Among 10 crystals that contain aluminium, I looked for one with a formation energy of 0.0870 eV/atom within 0.0200 eV/atom, calculating the formation energy with WC in SIESTA for one candidate at a time.

Table 1 lists the volume per atom of each candidate, taken from earlier calculations.

| candidate | structure | volume per atom (Å³) |
|---|---|---|
| AlGa3Sb3P | Cm | 26.9 |
| AlGaBi2 | P3m1 | 32.5 |
| Al2FeCo3 | P-3m1 | 11.3 |
| Al5Sb2As2P | Cm | 25.0 |
| AlCuS2 | Pmn2_1 | 18.4 |
| AlGaNi2 | Heusler | 11.9 |
| Al3GaO6 | Cm | 9.8 |
| TaAlRhRu | P4mm | 14.5 |
| AlGa2InAs2N2 | Pm | 17.8 |
| AlGaAsP | R3m | 21.9 |

The choice of candidates was guided by earlier results for crystals that contain aluminium, in which a larger volume per atom was mostly accompanied by a higher formation energy. I started the search with Al3GaO6, whose formation energy came out as -2.8570 eV/atom. That is too low. Moving to a larger volume per atom, I calculated AlGaBi2, whose volume per atom is 32.5 Å³, and found 0.0881 eV/atom. This matches the target of 0.0870 eV/atom within the tolerance, so the search ended here after two runs.